Which of these 10 crystals that contain selenium reaches a bulk modulus of 38.1 GPa, to within 1.0 GPa? Candidates were calculated one by one, PET-OMat-S+D3(BJ) in UPET. Known volumes per atom from earlier calculations, per candidate:

\begin{tabular}{lrr}
\hline
candidate & structure & volume per atom (Å³) \\
\hline
Mg3HgSe4 & Pm & 26.7 \\
W4TeSe6S & Cm & 20.3 \\
Sb4Te3Se2S & Cm & 28.5 \\
W3MoTe2Se3S3 & Pm & 20.3 \\
Al8Se5S3 & P3m1 & 23.3 \\
AlGa3Cd2Se8 & C2 & 25.5 \\
Ga3In3Te2Se4 & Cm & 28.8 \\
CaMg2Se3 & P-3m1 & 21.7 \\
ScSbTeSe2 & R3m & 26.2 \\
Mo4Te3Se4S & P3m1 & 21.0 \\
\hline
\end{tabular}

In crystals that contain selenium, the volume per atom and bulk modulus have mostly moved in opposite directions in earlier results: a larger volume per atom, a lower bulk modulus. That is used to pick the next candidate.

The calculated bulk modulus of W4TeSe6S, the first candidate, is 55.3 GPa. The result is too high. AlGa3Cd2Se8, whose volume per atom is 25.5 Å³ and so larger, gives 37.9 GPa. That is close enough to 38.1 GPa to be within the tolerance, so this crystal is the one sought.